**Target gap between filled and empty levels among antimony-doped crystals**

Among 11 antimony-doped crystals, the workflow seeks one with a gap between filled and empty levels within 0.1 eV of 2.2 eV, calculating the gap between filled and empty levels with HISS in the unnamed plane-wave code for one candidate at a time.

From earlier calculations, the candidates have the following values of distance to the site's neighbours:

| candidate | crystal structure | defect | mean distance to neighbours (Å) |
|---|---|---|---|
| AlN | wurtzite | Sb-doped, cell of 72 atoms | 2.213 |
| La2MgGeO6 | R-3 | Sb-doped, cell of 70 atoms | 2.057 |
| GaN | wurtzite | Sb-doped, cell of 36 atoms | 2.235 |
| Bi2SeO2 | I4/mmm | Sb-doped, cell of 45 atoms | 2.076 |
| Ca3Zn2Cu2P4 | P-3m1 | Sb-doped, cell of 33 atoms | 2.521 |
| InGaZnO4 | R3m | Sb-doped, cell of 28 atoms | 2.269 |
| Y2Si2O7 | P2_1/m | Sb-doped, cell of 44 atoms | 1.932 |
| SrAgBiSe3 | P2_1/m | Sb-doped, cell of 24 atoms | 2.933 |
| CuInS2 | I-42d | Sb-doped, cell of 32 atoms | 2.621 |
| BeAg2SiS4 | I-4 | Sb-doped, cell of 40 atoms | 2.473 |
| Cu3PSe4 | I-42m | Sb-doped, cell of 40 atoms | 2.500 |

Within antimony-doped crystals, candidates with a larger distance to the site's neighbours have mostly shown a smaller gap between filled and empty levels in earlier results, which directs the selection.

Starting with Sb-doped CuInS2, the result is 1.3 eV.

Too low. A candidate with a smaller distance to the site's neighbours is next, Sb-doped InGaZnO4 (2.269 Å), which gives 2.2 eV.

With this crystal the target 2.2 eV is met, and the search ends after two runs.